We search 14 crystals that contain selenium for a density of 6.183 g/cm³ within 0.100 g/cm³, running PBEsol in GPAW 26.7.0 on one candidate after another.

We have the mean atomic mass for all candidates in advance, as listed here.

| candidate | mean atomic mass (u) |
|---|---|
| NaTiSe2 (R-3m) | 57.2 |
| NaTlSe2 (R-3m) | 96.3 |
| Ga2GeTe2Se2 (I-4m2) | 89.3 |
| Rb2Li2SeS (P2_1/m) | 49.3 |
| ZnCd3Se2S2 (Pm) | 78.1 |
| BeSe (NiAs type) | 44.0 |
| Ge2SeS (R-3m) | 64.1 |
| MgPbTeSe (R3m) | 109.5 |
| MgZnTeSe (Pmm2) | 74.1 |
| Cd2HgSe3 (P3m1) | 110.4 |
| BeCdSeS (P3m1) | 58.1 |
| TiSnSeO2 (Pmm2) | 55.5 |
| NiSe (R3m) | 68.8 |
| Pb3TeSe2 (C2/c) | 151.2 |

Earlier results for crystals that contain selenium show that a higher mean atomic mass mostly goes with a higher density. This guides the choice of the next candidate.

We start with BeCdSeS, which gives 4.705 g/cm³.

The result falls short of the target. We move to a higher mean atomic mass and take Ga2GeTe2Se2 (89.3 u), which yields 6.169 g/cm³.

This crystal fits the target of 6.183 g/cm³, and the search stops here.